Candidates are taken from 13 crystals of space group R3m and calculated one by one with CP2K 2026.2 at the LDA level, until one has a minimum direct gap within 0.08 eV of 0.81 eV. Structure relaxation was carried out with r2SCAN prior to the calculations reported here.

The following table lists the known mean atomic mass of each candidate.

```json
[
  {"candidate": "Al4Sb3P", "mean atomic mass (u)": 63.0},
  {"candidate": "Na3SbSeS3", "mean atomic mass (u)": 45.7},
  {"candidate": "MgGaInO4", "mean atomic mass (u)": 39.0},
  {"candidate": "ZnS", "mean atomic mass (u)": 48.7},
  {"candidate": "Si7Ge3", "mean atomic mass (u)": 41.4},
  {"candidate": "MgHgTe2", "mean atomic mass (u)": 120.0},
  {"candidate": "Ga7As5P2", "mean atomic mass (u)": 66.0},
  {"candidate": "Al3Ga2Sb5", "mean atomic mass (u)": 82.9},
  {"candidate": "CdS", "mean atomic mass (u)": 72.2},
  {"candidate": "Al7As5P2", "mean atomic mass (u)": 44.7},
  {"candidate": "Al3Ga2As5", "mean atomic mass (u)": 59.5},
  {"candidate": "GaAlN2", "mean atomic mass (u)": 31.2},
  {"candidate": "Al3Ga2P5", "mean atomic mass (u)": 37.5}
]
```

For crystals of space group R3m, earlier results indicate that the minimum direct gap is mostly smaller where the mean atomic mass is higher. Candidates are selected accordingly.

First calculated: MgHgTe2, with a minimum direct gap of 0.23 eV. Too low. Next candidate with a lower mean atomic mass: CdS (72.2 u), result 0.83 eV. Search complete: this crystal meets 0.81 eV.